For NbAs (I4_1md), the density should come to 7.87 g/cm³, within 0.03 g/cm³. Calculations with PBEsol in CP2K 2026.2 determine the biaxial strain in the (110) plane needed. Calculations are available only at the following settings: -2, -1, 0, +1 and +2 %.

The first run, at 0 %, gives 8.01 g/cm³. So far the result is too high. It is known that stretching a crystal usually lowers its density. The search therefore continues with +1 % and obtains 7.88 g/cm³. This lies within the tolerance of the target, so the search ends after two runs.